The question here is which biaxial strain in the (001) plane brings the mean nearest-neighbour distance of Fe3Co2Pt (P2/m) to 2.4545 Å, with a tolerance of 0.0003 Å. The runs were done with PBE in VASP 6.6.1. Keep in mind that runs can be done only at -0.75, 0, +0.75 and +1.5 %.

Starting at 0 %, we get 2.4490 Å.
The value so far is too low. Since stretching a crystal usually moves its atoms apart, the next run uses +1.5 %, which gives 2.4551 Å.
With the target between the results at 0 % and +1.5 %, we choose +0.75 % next and obtain 2.4544 Å.
This is within the tolerance, so the search ends here.